# The formation energy of crystals that contain aluminium: a search for a target value

The task is to find, among 12 crystals that contain aluminium, one whose formation energy equals -2.728 eV/atom within 0.100 eV/atom. Calculations with PBE+U in VASP 6.6.1 are done one candidate at a time.

Below, the candidates appear with their known mean atomic mass.

\begin{tabular}{lrr}
\hline
candidate & structure & mean atomic mass (u) \\
\hline
Gd3AlSe2S4 & Cmc2\_1 & 78.49 \\
GdAlCo4 & P6/mmm & 69.99 \\
Sr2EuAlBi3 & Cmce & 140.16 \\
MnAl4O7 & C2/c & 22.90 \\
GdAl9Co2 & P6/mmm & 43.16 \\
AlTl2NiF7 & Imma & 57.04 \\
KAlCoF6 & Imma & 26.56 \\
Mn2AlF9 & C2/c & 25.65 \\
AlFe2F9 & P-3m1 & 25.80 \\
GdBe6AlAu3 & R-3c & 75.38 \\
VMnAlO4 & Imma & 28.12 \\
EuMn4Al8 & I4/mmm & 45.20 \\
\hline
\end{tabular}

Among crystals that contain aluminium, a higher mean atomic mass mostly goes with a higher formation energy. We use this to guide the search.

The search starts with MnAl4O7, which gives -3.198 eV/atom. The result lies below the target. We therefore turn to a crystal with a higher mean atomic mass: VMnAlO4, at 28.12 u. Its value is -2.734 eV/atom. The result matches the target of -2.728 eV/atom. This crystal is the one sought.